Sought: one of 16 crystals of four elements with a density of 7.697 g/cm³, within 0.300 g/cm³. Candidates are calculated one at a time with LAK in VASP 6.6.1. Known mean atomic mass of the candidates:

| candidate | mean atomic mass (u) |
|---|---|
| Al2GaB3Sb6 (P3m1) | 73.89 |
| CoIrRuW (Pmmm) | 134.02 |
| BaSrTa2O6 (P4/mmm) | 68.28 |
| NiPd2PtGe2 (P-4m2) | 101.98 |
| Ba2TaInO6 (Fm-3m) | 66.64 |
| TaWMoAs3 (R3) | 114.25 |
| NaSiNO (R3m) | 20.27 |
| HfSi2SnO8 (Immm) | 40.11 |
| Ba2ZrSnO6 (P4/mmm) | 58.06 |
| TiWSiC3 (P3m1) | 49.30 |
| GaAgSeS (I2_12_12_1) | 72.16 |
| Ca2ZrPbO6 (Fm-3m) | 47.46 |
| Li8SiGeO8 (Amm2) | 15.79 |
| ScTaPb2O6 (Pmm2) | 73.63 |
| BaAl2SnO6 (P4/mmm) | 40.60 |
| Mg2HfTiO6 (R3) | 37.10 |

The choice is guided by earlier results for crystals of four elements: a higher mean atomic mass usually comes with a higher density.

For HfSi2SnO8, the first candidate, the density is 6.607 g/cm³.

The result lies below the target, so TiWSiC3 is tried next, as its mean atomic mass is higher (49.30 u). It gives 6.627 g/cm³.

The value falls short of the target, so the next candidate has a higher mean atomic mass. Ba2ZrSnO6, at 58.06 u, gives 6.514 g/cm³.

The result for Ba2ZrSnO6 moved away from the target, against the rule of thumb, so mean atomic mass is not all that counts. Since the value lies below the target, we take BaSrTa2O6, whose mean atomic mass is higher at 68.28 u. Its result is 8.233 g/cm³.

The last two results, joined by a straight line, suggest a mean atomic mass of about 65.09 u. The nearest candidate still available is Ba2TaInO6 at 66.64 u. It gives 7.514 g/cm³.

This meets the target within the tolerance, so the search ends here with this crystal.